Aim: find the biaxial strain in the (0001) plane at which the minimum direct gap of ScAl2BiO6 (R3) reaches 2.908 eV, within 0.010 eV. Calculations with PBE in VASP 6.6.1 answer this. Runs are possible only at 0, +1, +2 and +3 %.

Run 1 is at +1 %. It gives 3.009 eV. The value so far is too high. A second run follows at +2 %, to see which way to go. Result: 2.945 eV.

A straight line through the last two runs reaches the target at about +2.6 %. The nearest available setting is +3 %. It gives 2.881 eV. Between +2 % and +3 % there is no further setting. The target 2.908 eV lies between their results. Neither is within the tolerance. We report +3 % as the closest, with 2.881 eV. A straight line through the two results gives about +2.6 %.

Below is the full list of runs, in the order they were carried out.

```
strain (%),minimum direct gap (eV)
1,3.009
2,2.945
3,2.881
```